We search for the biaxial strain in the (10-10) plane that brings the mean nearest-neighbour distance of AlB4N5 (R3m) to 1.594 Å ± 0.002 Å, using GFN1-xTB in tblite. Calculations are available only at -2, -1, 0, +1 and +2 %.

The first run, at 0 %, gives 1.584 Å. The value so far is too low. Since stretching a crystal usually moves its atoms apart, the next run uses +2 %, which gives 1.601 Å. The last two runs, joined by a straight line, point to about +1.2 %. At +1 %, the nearest setting available, the result is 1.593 Å. This is within the tolerance, so the search ends after three runs.